The task is to pick, from 12 crystals of two elements, one with an effective electron mass of 0.175 mₑ, allowing 0.010 mₑ either way. The effective electron mass of each candidate is calculated with LDA in Elk 10.4.9, one at a time. The structures themselves come from an earlier relaxation with PBE, not from the method used for the properties.

The following table gives, for each candidate, the band gap found in earlier calculations.

```
candidate             band gap (eV)
CdTe (zinc blende)             0.36
CuCl (zinc blende)             0.37
PbS (rock salt)                0.35
AlP (zinc blende)              1.50
CsBr (rock salt)               3.88
CuI (zinc blende)              0.88
RbBr (rock salt)               3.79
SnC7 (P-43m)                   1.41
Li2O (antifluorite)            4.80
SiC (zinc blende)              1.33
KBr (rock salt)                3.91
Li2Se (antifluorite)           2.81
```

Earlier results for crystals of two elements show that those with a larger band gap mostly have a larger effective electron mass. We used this to guide our choice of candidates.

The first candidate is SnC7, and its effective electron mass comes out as 0.487 mₑ. Since we are above the target, we look for a smaller band gap. For PbS it is 0.35 eV, and the result is 0.139 mₑ. A straight line through the last two results puts the target at a band gap of about 0.46 eV. Of the candidates left, CuCl comes nearest, with 0.37 eV, and it gives 0.173 mₑ. This is the crystal we were looking for, so the search ends here after three runs.